The question here is which of 13 crystals that contain niobium has a minimum direct gap of 1.5 eV, within 0.1 eV, where the minimum direct gap is calculated with mBJ in VASP one candidate at a time. Before these calculations, all structures were relaxed with PBE. Each candidate's mean atomic mass is known in advance, as shown in the following table.

```
candidate	structure	mean atomic mass (u)
Li16Nb2N8O	R-3	15.74
LuNbO4	P-4m2	55.31
LiNbWO6	R3	42.19
Li2NbBiO6	R3	41.18
TaNbAg2O6	R3	58.56
LiNbO3	R-3c	29.57
Sr2ScNbO6	I4/m	40.91
Li2NbAsO6	R3	27.77
LaScNb2O8	I-4	41.47
LiNbS3	R3c	39.21
LiNbO3	R-3	29.57
TaNbAg2O6	P4/m	58.56
YNbO4	Cmmm	40.97
```

The choice is guided by a pattern seen in earlier results for crystals that contain niobium: a higher mean atomic mass mostly comes with a smaller minimum direct gap. The search begins with LiNbO3 (R-3c), at 3.3 eV. The target lies below this value. The next crystal should have a higher mean atomic mass, and LiNbWO6, at 42.19 u, is chosen. Its result is 3.6 eV. The result for LiNbWO6 moved away from the target, against the rule of thumb, so the mean atomic mass is clearly not all that counts. The search continues. Because the result is too high, we choose TaNbAg2O6 (P4/m) next, whose mean atomic mass of 58.56 u is higher. Its value is 1.5 eV. That matches the target of 1.5 eV closely enough, and this crystal is the one the search was after.